The objective is to find, among 10 crystals that contain gallium, a crystal whose mean nearest-neighbour distance is 2.4222 Å within 0.0200 Å. Each candidate is calculated separately with MACE-MPA-0 in MACE 0.3.16.

Known values of the mean atomic mass for the candidates are as follows.

```
candidate	structure	mean atomic mass (u)
GaBSbP	P3m1	58
GaOs2P	P2_1	120
ZnGa4CdO8	F-43m	42
GaIn5N6	P3m1	61
Al2GaAsP2	Cm	43
Al2GaInSb4	Pm	91
AlGaAu	P4mm	98
AlGaBiSb	R3m	107
Al3Ga5As4P4	R3m	53
Ga3In3As2P4	Cm	69
```

The selection relies on a trend seen in earlier results for crystals that contain gallium: those with a higher mean atomic mass mostly have a larger mean nearest-neighbour distance.

1. A first calculation, for Al2GaAsP2, gives 2.3947 Å.
2. With the result too low, a candidate with a higher mean atomic mass is selected, namely Al3Ga5As4P4 at 53 u. It yields 2.4187 Å.

The search is therefore complete, with this crystal as the result after two runs.